Target for this search: a maximum zone-centre phonon frequency without LO shift of 823.63 cm⁻¹, within 20.00 cm⁻¹, among 12 crystals of space group P4/mmm. The candidates are calculated one by one with SevenNet-l3i5 in SevenNet.

The candidates and their known values of the mean atomic mass are listed below.

| candidate | mean atomic mass (u) |
|---|---|
| Nb2CuPt | 111.11 |
| Sr2YNbO6 | 45.30 |
| YScAl2O6 | 28.38 |
| RbKZn2F6 | 36.93 |
| Hf2GePbO6 | 73.28 |
| Ba3TaRu2O9 | 62.60 |
| SrCaSn2Se6 | 83.89 |
| NiRuGe2 | 76.26 |
| HfNbNi2 | 97.20 |
| GaInS2 | 62.17 |
| ZrCrN2 | 42.81 |
| NbSe2F | 67.46 |

Among crystals of space group P4/mmm, a higher mean atomic mass has in earlier results mostly gone with a lower maximum zone-centre phonon frequency without LO shift, and the selection is made accordingly. First, ZrCrN2 was calculated, giving 461.36 cm⁻¹. As the value is too low, the search moved to a lower mean atomic mass, choosing YScAl2O6 (28.38 u). The calculation gave 818.36 cm⁻¹. This identifies the crystal in question, and no further candidates were examined.